# A target band gap among crystals of space group P-3m1

Here the search runs over 13 crystals of space group P-3m1. The aim is a band gap of 1.396 eV, within 0.070 eV, and each candidate is calculated separately with PBEsol+D3(BJ) in GPAW 26.7.0.

The mean atomic mass is already known for all candidates. It is listed in the following table.

| candidate | mean atomic mass (u) |
|---|---|
| Ga2SeS | 62.6 |
| BSe | 44.9 |
| BaCa2Sb2 | 92.2 |
| BS | 21.4 |
| BaMg2Sb2 | 85.9 |
| Ag2AuSn | 132.9 |
| Li6NCl3 | 16.2 |
| Mg3P2 | 27.0 |
| BaSr2Hg3 | 152.4 |
| Ga3Cu2 | 67.3 |
| InAg2Au | 131.9 |
| CaMg2As2 | 47.7 |
| CaMg2Bi2 | 101.3 |

The choice is guided by what earlier results show for crystals of space group P-3m1: a higher mean atomic mass usually comes with a smaller band gap.

1. First we calculate InAg2Au, which gives 0.000 eV.
2. To bring the value up, we move to a lower mean atomic mass and take BSe, at 44.9 u. The calculation gives 1.415 eV.

Its result lies within the tolerance of the target, so this is the crystal sought, found after two runs.